We have 12 films that contain aluminium, and we want the one whose ionisation energy comes to 5.3 eV, give or take 0.1 eV. Each candidate gets its own HSEsol calculation in the unnamed plane-wave code. These calculations use structures that were relaxed with a different method, PBE. We start from what earlier calculations tell us about the band gap of each candidate:

```
candidate           crystal structure                     film  band gap (eV)
AlInO3(11-20)                     R3m                    9.8 Å           2.71
AlInCu2O4(11-20)                P-3m1                    4.7 Å           1.47
AlGa2In2As5(11-20)                R3m                    6.3 Å           0.95
Al9SbAs2N6(100)                     –  10 Å, Sb at the surface           1.99
Sc3AlN4(010)                     C2/m                    4.7 Å           1.28
KAlClF3(100)                        –   7 Å, Cl at the surface           6.53
La2AlFeO6(11-20)                  R-3                   11.1 Å           3.29
ScAlIn2N4(010)                     Cm                    5.2 Å           1.68
KAlF4(100)                          –    7 Å, F at the surface           8.51
Al2Ga2InSb5(11-20)                R3m                    8.9 Å           1.24
ZnAlInO4(11-20)                   R3m                    4.9 Å           2.63
KAlBrF3(100)                        –   7 Å, Br at the surface           5.69
```

Among films that contain aluminium, earlier results show that a larger band gap mostly comes with a higher ionisation energy. This guides which candidate we try next.

Our first choice is Al9SbAs2N6(100), and we get 5.6 eV.

Too high. ScAlIn2N4(010), whose band gap is 1.68 eV, is smaller in band gap and gives 5.3 eV.

So this crystal is the one we wanted, and we are done.